At which biaxial strain in the (001) plane does the density of CoNi2S4 (spinel) come to 5.21 g/cm³, within 0.01 g/cm³? This is found out here by a series of calculations with PBEsol, carried out in the unnamed plane-wave code. It should be kept in mind that runs are possible at -2.4, -1.2, 0, +1.2 and +2.4 % and at no other settings.

The first run is made at +2.4 %, and a value of 4.99 g/cm³ is obtained.

So far the result is too low. It is known that stretching a crystal usually lowers its density. Accordingly, 0 % is tried next, and 5.13 g/cm³ is obtained.

If a straight line is drawn through the last two results, the target is reached at about −1.4 %. The run is made at the nearest available setting, −1.2 %, and gives 5.21 g/cm³.

The target is therefore met within the tolerance, and the search ends here after three runs.